# Screening crystals that contain titanium by their maximum atomic spin moment

Here is our question. Which of 12 crystals that contain titanium has a maximum atomic spin moment of 0.6 μB, within 0.1 μB? We calculate the maximum atomic spin moment for one candidate at a time, using optB88-vdW in SIESTA. Before these calculations, the structures were relaxed. The method used for that step was PBEsol. We already know the density of states near the Fermi level for every candidate from earlier calculations. Here they are.

| candidate | structure | DOS within 0.2 eV of the Fermi level (states/eV per atom) |
|---|---|---|
| TiFe3N | Pm-3m | 0.74 |
| TiCrB3 | Cmcm | 0.43 |
| TiCrCN | R3m | 0.68 |
| TiCo2Ag | Pmm2 | 0.94 |
| TiRuO4 | Cmmm | 0.59 |
| Ca3TiAs2C | P-6m2 | 0.57 |
| TiNbCrN3 | P3m1 | 0.39 |
| TiCrO4 | Cmmm | 0.27 |
| TiTaO4 | Cmmm | 0.52 |
| Ti3CrN4 | C2/m | 0.37 |
| Ti4Co5Ni | P4/mmm | 1.10 |
| TiVO4 | Cmmm | 0.47 |

Here is a useful pattern from earlier results. Among crystals that contain titanium, the maximum atomic spin moment is mostly smaller when the density of states near the Fermi level is higher. This guides the search.

The first candidate is TiVO4. Its maximum atomic spin moment comes out as 0.9 μB.

The target is lower than this. We move to a crystal with a higher density of states near the Fermi level. That is Ca3TiAs2C, at 0.57 states/eV per atom. The result is 0.8 μB.

By a straight line through the last two points, the target lies near 0.77 states/eV per atom in density of states near the Fermi level. TiFe3N (0.74 states/eV per atom) is nearest and gives 0.7 μB.

This crystal is the one we wanted. The search ends after three runs.